Finding the strain along [110] under uniaxial stress that gives Ba2ZrTiO6 (Fm-3m) the wanted volume per atom

We look for the strain along [110] under uniaxial stress at which Ba2ZrTiO6 (Fm-3m) has a volume per atom of 13.912 Å³, within 0.005 Å³, and run PET-OMat-S+D3(BJ) calculations in UPET to find it. We pick the answer from 0, +0.5, +1 and +1.5 %, because those are the only settings we can run.

We start at 0 % and get 13.839 Å³. The current value is too low. Physics tells us that stretching a crystal usually gives it more volume. On that basis we pick +0.5 % next and get 13.876 Å³. A straight line through the last two runs reaches the target at about +0.99 %. The nearest available setting is +1 %, which gives 13.912 Å³. This lies within the tolerance, so the search stops here after three runs.